The aim is to find the share of S replaced by Se at which HgS (Pnma) has a lattice parameter b of 6.370 Å, within 0.007 Å. Each run is a rev-vdW-DF2 calculation in VASP. Runs are possible at 0, 25, 50, 75 and 100 % only.

Run 1, at 25 %: 6.413 Å. Too high. To find the direction, a second run follows at 75 %, giving 6.479 Å. The direction was wrong. Going to the other side, at 0 %, gives 6.369 Å. That meets the target of 6.370 Å. Search complete.